I search for the biaxial strain in the (001) plane that brings the band gap of MgZnTe2 (P-4m2) to 2.238 eV ± 0.005 eV, calculating with LAK in VASP. I can run calculations only at the following settings: -4.5, -3, -1.5 and 0 %.

I start at 0 % and obtain 2.179 eV.
My first run used the setting at one end of the range, and its result came out too low. That leaves only settings on one side, so I ran −3 % next, which gives 2.253 eV.
With the target between the values at −3 % and 0 %, I choose −1.5 % next. The result is 2.227 eV.
I stop here without a hit. The target, 2.238 eV, falls between the results for the adjacent settings −3 % and −1.5 %, and neither result is close enough. I record −1.5 % as the closest, with 2.227 eV, and a linear estimate of about −2.1 % for the point where 2.238 eV would be reached.